Which of 9 crystals of space group P-62m that contain nitrogen has a formation energy of -1.659 eV/atom, within 0.030 eV/atom? The formation energy is calculated with PET-MAD-S 1.6 in UPET, one candidate at a time.

For every candidate, the mean atomic mass is known in advance, as the table shows.

| candidate | mean atomic mass (u) |
|---|---|
| Hf3Ti2MoN6 | 68 |
| TaN | 97 |
| W2MoN3 | 84 |
| Ta2WN3 | 98 |
| ZrHf5N6 | 89 |
| TaNbN2 | 75 |
| Hf3TiMo2N6 | 72 |
| Ta2NbN3 | 83 |
| Ta5NbN6 | 90 |

Earlier results for crystals of space group P-62m that contain nitrogen show that those with a higher mean atomic mass mostly have a higher formation energy, which helps guide the choice.

The first candidate is Ta2NbN3, with a formation energy of -1.315 eV/atom.

That is too high, so a crystal with a lower mean atomic mass is next: TaNbN2, whose mean atomic mass is 75 u. It gives -1.370 eV/atom.

The result is above the target. Moving to a lower mean atomic mass, we try Hf3Ti2MoN6 (68 u), which gives -1.677 eV/atom.

This is the crystal we were looking for, found after three runs.